One candidate at a time, the density of states near the Fermi level of 14 crystals that contain niobium is calculated with PBEsol in VASP until one comes to 0.38 states/eV per atom within 0.02 states/eV per atom. Earlier calculations give the following mean nearest-neighbour distance for each candidate.

```json
[
  {"candidate": "Nb2MoCN2", "structure": "P-6m2", "mean nearest-neighbour distance (Å)": 2.185},
  {"candidate": "Nb2AsC", "structure": "P6_3/mmc", "mean nearest-neighbour distance (Å)": 2.323},
  {"candidate": "Nb4C3", "structure": "R3m", "mean nearest-neighbour distance (Å)": 2.183},
  {"candidate": "Nb3WC2N2", "structure": "Pm", "mean nearest-neighbour distance (Å)": 2.188},
  {"candidate": "Nb2Al3CuRu4", "structure": "Amm2", "mean nearest-neighbour distance (Å)": 2.582},
  {"candidate": "NbSe", "structure": "NiAs type", "mean nearest-neighbour distance (Å)": 2.618},
  {"candidate": "BaSrZrNbO6", "structure": "Pmmm", "mean nearest-neighbour distance (Å)": 2.198},
  {"candidate": "TaNb2C3", "structure": "R32", "mean nearest-neighbour distance (Å)": 2.254},
  {"candidate": "ZrNb3C4", "structure": "R-3m", "mean nearest-neighbour distance (Å)": 2.241},
  {"candidate": "ZrTa2NbSi4", "structure": "Pmmm", "mean nearest-neighbour distance (Å)": 2.602},
  {"candidate": "HfNbRu2N4", "structure": "P3m1", "mean nearest-neighbour distance (Å)": 2.022},
  {"candidate": "Nb2AlCu", "structure": "Pmmm", "mean nearest-neighbour distance (Å)": 2.713},
  {"candidate": "Nb2GaC", "structure": "P6_3/mmc", "mean nearest-neighbour distance (Å)": 2.328},
  {"candidate": "Hf2TiNbN4", "structure": "I-4m2", "mean nearest-neighbour distance (Å)": 2.183}
]
```

Earlier results for crystals that contain niobium show that those with a larger mean nearest-neighbour distance mostly have a higher density of states near the Fermi level, which guides the choice.

First comes ZrNb3C4. Its density of states near the Fermi level is 0.32 states/eV per atom. The result falls short, so a larger mean nearest-neighbour distance is tried: Nb2AsC, at 2.323 Å, gives 0.36 states/eV per atom. The search ends with this crystal, which meets the target after two runs.